Out of 11 crystals that contain scandium, which one comes to an effective electron mass of 0.44 mₑ, within 0.05 mₑ? We check the candidates one after another with PBE in SIESTA. These calculations start from structures that had already been relaxed with another method, PBEsol. Previous calculations provide a starting point: the band gap of each candidate, shown here.

```
candidate,band gap (eV)
LaSc2SbO6 (R32),1.101
Sc5GaN6 (P-6m2),0.982
LaScTa2O8 (Cm),3.319
YSc2InN4 (I-4m2),0.712
Y3Sc2InN6 (Pm),0.550
Sc3BiN4 (C2/m),0.621
ScGa2InO6 (P-3m1),2.173
Sr2ScTaO6 (C2/c),3.426
ScCdSbS4 (I-4),0.947
ScNb2InO8 (P2),3.221
ScInSi2O7 (C2),3.653
```

For crystals that contain scandium, earlier results show that band gap and effective electron mass tend to rise together: a larger band gap mostly means a larger effective electron mass. We use this to pick the next candidate.

We start with LaScTa2O8, which comes out at 1.50 mₑ. That is too high, so the next pick has a smaller band gap: YSc2InN4, at 0.712 eV. It gives 0.28 mₑ. On a straight line through the last two results, the target falls at a band gap of about 1.054 eV. So we try LaSc2SbO6, the closest one left at 1.101 eV, and get 0.46 mₑ. So this is the crystal we set out to find, and it took three runs to get there.